Calculations with vdW-DF-C09 in SIESTA 5.4.2 are used to find the number of layers at which the electron affinity of MoSe2 (P6_3/mmc) comes to 4.18 eV, within 0.02 eV. Calculations can be run only at the settings 1, 2, 3 and 5 layers, so the answer has to be taken from among these values.

The search starts at 2 layers, with a result of 4.08 eV. The value is below the target, and a single run does not show which way to go. A second run at 5 layers gives 4.23 eV. The target falls between the values at 2 layers and 5 layers. A run at 3 layers, between the two, gives 4.17 eV. The result lies within the tolerance, and the search stops here.